The task: find the biaxial strain in the (001) plane at which Al2In3P5 (I-4m2) has a volume per atom of 22.9 Å³, give or take 0.1 Å³. Calculations with PBEsol, run in VASP, will answer it. Before you choose, check which settings are available. The calculations exist only for -2, -1, 0, +1 and +2 %.

Our first try is at 0 %, and it gives 23.3 Å³. So far the value is too high. Since stretching a crystal usually gives it more volume, the next setting should lie on the side this points to, so we try -2 %. It gives 22.9 Å³. Since this lies within the tolerance, no further runs are needed.